The basal-plane thermal expansion coefficient at 300 K of 15 crystals of the WC type is to be calculated with PBEsol in Quantum ESPRESSO, one candidate at a time, until one meets 9.94 ×10⁻⁶/K within 0.50 ×10⁻⁶/K. The Debye temperature of each candidate is known from earlier calculations and is listed in the following table.

```
candidate  elastic Debye temperature (K)
LiIr                                 326
TiSe                                 488
AlCu                                 433
MoP                                  606
NbC                                  551
NbN                                  784
MoC                                  824
WC                                   656
VSe                                  501
TaN                                  616
LiPd                                 331
VN                                  1069
YTe                                  267
WP                                   474
CdPt                                 242
```

Since earlier results for crystals of the WC type show a higher Debye temperature mostly accompanying a smaller basal-plane thermal expansion coefficient at 300 K, the search among them relied on this tendency. For the first candidate, NbN, the calculation gives 4.41 ×10⁻⁶/K. To raise the result, we choose a crystal with a lower Debye temperature, NbC at 551 K, which gives 6.72 ×10⁻⁶/K. The result is below the target, so AlCu, with a lower Debye temperature of 433 K, is calculated next and gives 20.26 ×10⁻⁶/K. From the last two results, a linear estimate suggests a Debye temperature of about 523 K. Among the remaining crystals, VSe (501 K) lies nearest and gives 8.70 ×10⁻⁶/K. Following a linear estimate of about 494 K for the Debye temperature, we choose TiSe, the closest remaining candidate at 488 K, and obtain 9.65 ×10⁻⁶/K. This is the crystal that was sought, and the search ends here.